Among 11 crystals that contain fluorine, a crystal with a band gap of 6.1 eV, within 0.3 eV, is sought. The candidates are calculated individually with HSE06@PBE in GPAW. The geometries were not optimised in these runs but taken from relaxations performed with PBEsol.

The mean atomic mass of each candidate is already known and is listed below.

| candidate | structure | mean atomic mass (u) |
|---|---|---|
| Al2InF9 | P4/mmm | 28.31 |
| LiAgSb2F12 | R-3m | 36.64 |
| LiF | wurtzite | 12.97 |
| CsAgClF | P4/mmm | 73.81 |
| Mg3ZnF8 | Cmmm | 24.19 |
| KCdF3 | cubic perovskite | 41.70 |
| CaAgTeF | P4/nmm | 73.64 |
| AlGaAu6F12 | R-3m | 75.33 |
| BaSr3F8 | C2/m | 46.01 |
| Ba4I3ClF4 | I4mm | 86.79 |
| MgZnAsF | P3m1 | 45.90 |

Previous calculations on crystals that contain fluorine show that a smaller band gap is mostly found together with a higher mean atomic mass. The next candidate is chosen with this in mind.

1. The first candidate is MgZnAsF, with a band gap of 1.4 eV.
2. The result is too low, so a crystal with a lower mean atomic mass is taken next: LiF, with a mean atomic mass of 12.97 u. It gives 9.8 eV.
3. The straight line through the two most recent results reaches the target near a mean atomic mass of 27.47 u. Al2InF9, with 28.31 u, is the closest candidate left. Its result is 6.8 eV.
4. From the last two results, a straight line indicates a mean atomic mass of roughly 31.89 u. LiAgSb2F12, whose mean atomic mass of 36.64 u is nearest among those left, gives 3.8 eV.

The search is concluded without success. On the evidence so far, and following the rule that directed the search, a mean atomic mass between 28.31 u and 36.64 u would be required. No candidate yet untried lies in that interval. The result nearest to it was 6.8 eV, obtained for Al2InF9.